The question was at which biaxial strain in its plane the electron affinity of Hf4Se3S5 (single layer) reaches 5.396 eV, within 0.007 eV. I answered it with PBEsol calculations in CP2K. For the setting itself, the options are limited to -2.4, -1.2, 0, +1.2 and +2.4 %.

I started at 0 %, which gave 5.323 eV.

Since the value was too low and a single run gives no direction, I tried +2.4 % next and got 5.254 eV.

A straight line through the last two runs reaches the target at about -2.5 %. The nearest setting available is -2.4 %, which gave 5.396 eV.

This lands close enough to the target of 5.396 eV, and the search ended after three runs.